## Setting the band gap of Pt3TeSe4S (single layer) by varying the strain along a shortest lattice vector under uniaxial stress

Which strain along a shortest lattice vector under uniaxial stress gives Pt3TeSe4S (single layer) a band gap of 1.671 eV, allowing 0.010 eV? The answer comes from calculations with HSE06@PBE, run in GPAW. The geometries are those obtained by relaxing each crystal with PBEsol. Runs can only be done at -0.8, 0, +0.8 and +1.6 %. Nothing in between is available.

The first run, at 0 %, gives 1.591 eV.

With the value too low and no trend from one run, the next calculation at +0.8 % gives 1.668 eV. This meets the tolerance, which ends the search after two runs.